Screening films with (10-11) faces for a given ionisation energy

The task is to find, among 10 films with (10-11) faces, a crystal with an ionisation energy of 7.513 eV, within 0.100 eV. We calculate the ionisation energy for one candidate after another, with PBEsol in Quantum ESPRESSO.

Before starting, it helps to recall the mean nearest-neighbour distance of the candidates, known from earlier calculations:

```
candidate        crystal structure                    film  mean nearest-neighbour distance (Å)
Li2SnN2(10-11)               P-3m1                   7.5 Å                                1.941
TiZnO3(10-11)                  R-3                   8.4 Å                                1.856
GaInO3(10-11)                  R-3                   8.6 Å                                1.922
TiO2(10-11)                 P3_221                   3.9 Å                                1.864
SrCd2Sb2(10-11)                  –  7 Å, Sr at the surface                                2.932
BaCd2Sb2(10-11)                  –  7 Å, Ba at the surface                                2.920
CdTiO3(10-11)                  R-3                  13.0 Å                                1.920
SrSb2O6(10-11)               P-31m                   7.0 Å                                2.016
La2SO2(10-11)                P-3m1                   9.3 Å                                2.471
Ta2VN3(10-11)                P-62m                   4.8 Å                                1.948
```

The choice is guided by what earlier results show for films with (10-11) faces. Within this group, a larger mean nearest-neighbour distance mostly comes with a lower ionisation energy. The calculation for SrCd2Sb2(10-11) comes first and gives 4.182 eV. This is too low, so we turn to a crystal with a smaller mean nearest-neighbour distance: SrSb2O6(10-11), whose mean nearest-neighbour distance is 2.016 Å. It gives 6.663 eV. The result is below the target. We therefore choose a candidate with a smaller mean nearest-neighbour distance, namely TiO2(10-11) at 1.864 Å, and obtain 7.469 eV. That matches the target of 7.513 eV, so this is the crystal we wanted, and the search is complete after three runs.